### Finding a target lattice parameter a for Co4Si3Ge (P2_1) by varying the pressure

We want to find the pressure at which Co4Si3Ge (P2_1) has a lattice parameter a of 6.169 Å, allowing 0.004 Å either way. Each run is a calculation with r2SCAN in the unnamed plane-wave code. Runs are available at 0, 2.5, 5, 7.5 and 10 GPa and at no other settings.

To begin, we try 7.5 GPa. The result is 6.186 Å.

Our current value is too high. Because pressure usually shortens the lattice parameters, the next run uses 10 GPa, and the result is 6.167 Å. At 10 GPa we get 6.167 Å, which meets the target. The search needed two runs.